# Matching a desired band gap within a set of crystals that contain gallium

In this example we ask which of 17 crystals that contain gallium has a band gap of 0.767 eV, within 0.100 eV. The band gap is calculated for one candidate at a time, using r2SCAN in GPAW. All structures had been relaxed beforehand, using PBEsol. The following table lists the known mean atomic mass of each crystal.

```
candidate           mean atomic mass (u)
GaPt7 (Fm-3m)                        179
GaAgTe2 (I-42d)                      108
AlGaCdS4 (I-4)                        48
Al4GaAs5 (Imm2)                       55
TaMnGa2 (Cmmm)                        94
Ti2Ga (P6_3/mmc)                      55
SrGaGeH (P3m1)                        58
Al2Ga9InN12 (Cm)                      40
ScGaCu2O4 (P-3m1)                     38
Ga4SbAsP2 (I-4)                       67
Al4GaAsP4 (I-4)                       38
Ga2AsP (R3m)                          61
VGaCo2 (Pm-3m)                        60
Li3AlGaInO6 (Cm)                      27
AlGa3Sb4 (P3m1)                       90
Mn4GaCo2Si (P-4m2)                    54
AlGa4InN6 (P3m1)                      42
```

To choose among the candidates, we can draw on earlier results for crystals that contain gallium. In these, crystals with a higher mean atomic mass mostly have a smaller band gap. Our starting candidate is GaPt7, whose band gap is found to be 0.000 eV. The result falls short of the target. Following the rule of thumb, we move to a lower mean atomic mass and calculate GaAgTe2, whose mean atomic mass is 108 u. The result is 0.751 eV. This crystal therefore meets the target of 0.767 eV, and the search is complete. It took two runs.